Calculations with PBE, performed in Quantum ESPRESSO, were used to establish at which biaxial strain in the (001) plane the density of states near the Fermi level of TiMo (Cmmm) came to 1.150 states/eV per atom within a tolerance of 0.008 states/eV per atom. The calculations were restricted to -1.5, -0.75, 0, +0.75 and +1.5 %, and no other settings were available.

At 0 %, the initial calculation yielded 1.209 states/eV per atom. Being too high, the result called for a second run, since one run alone did not indicate the direction. At +0.75 %, the value was 1.175 states/eV per atom. The last two results, joined by a straight line, pointed to roughly +1.30 %. Since +1.5 % was the nearest available setting, the run was made there, giving 1.147 states/eV per atom. The value was within the tolerance, so the search concluded after three runs.